The question is which biaxial strain in the (10-10) plane gives Si9Ge5 (R3m) an in-plane stress of 1.0 GPa, with a tolerance of 0.2 GPa. Runs with PBEsol in the unnamed plane-wave code settle it. Our calculations admit no settings other than -1, -0.5, +0.5 and +1 %.

The first run, at -1 %, gives -2.0 GPa.

So far the value is too low. Given that more stretching needs more tensile stress, the search turns to +0.5 %, where the calculation yields 0.9 GPa.

After two runs, the setting +0.5 % yields 0.9 GPa and so meets the target.